## Search over biaxial strain in the (0001) plane for a target strain normal to the plane of CaLiAlF6 (P-31c)

The question addressed was at what biaxial strain in the (0001) plane the strain normal to the plane of CaLiAlF6 (P-31c) would be 0.701 %, with a tolerance of 0.100 %. It was answered by a series of PBEsol calculations in VASP. No settings other than -1.5, -0.75, +0.75 and +1.5 % could be used for the runs.

The initial setting was +0.75 %, for which -0.736 % was obtained. The current value was too low, and because a crystal that is stretched in a plane usually gets thinner across it, the search turned to the side this implied. At -1.5 % the result was 1.493 %. The last two results, joined by a straight line, pointed to roughly -0.70 %. Since -0.75 % was the nearest available setting, the run was made there, giving 0.740 %. The value was within the tolerance, so the search concluded after three runs.